The question is which of 10 crystals that contain selenium has a bulk modulus of 53 GPa, within 2 GPa. The bulk modulus is calculated with PBEsol in VASP, one candidate at a time.

The following table gives the volume per atom of the candidates. These values come from earlier calculations.

| candidate | structure | volume per atom (Å³) |
|---|---|---|
| Ga4SeS3 | Pm | 22.8 |
| ZnPb2TeSe2 | I4/mmm | 26.5 |
| Ca2SeO | P4/mmm | 20.2 |
| Mg4TeSe3 | Cm | 27.8 |
| K8Se3S | Pm-3m | 35.9 |
| MgZnHg2Se4 | Pmm2 | 26.5 |
| TlAgSe2 | I-42d | 28.4 |
| In2Se3 | R-3c | 25.5 |
| Sr2Cu2SeSF2 | P4mm | 17.0 |
| Mg3Te2Se | P3m1 | 30.8 |

Earlier results for crystals that contain selenium show a trend. Those with a larger volume per atom mostly have a lower bulk modulus. This guides the choice of candidates.

The first candidate is Mg4TeSe3. Its bulk modulus comes out as 44 GPa.

Too low. The next pick is ZnPb2TeSe2, whose volume per atom is smaller, at 26.5 Å³. It gives 52 GPa.

The tolerance is met. This crystal is the result of the search.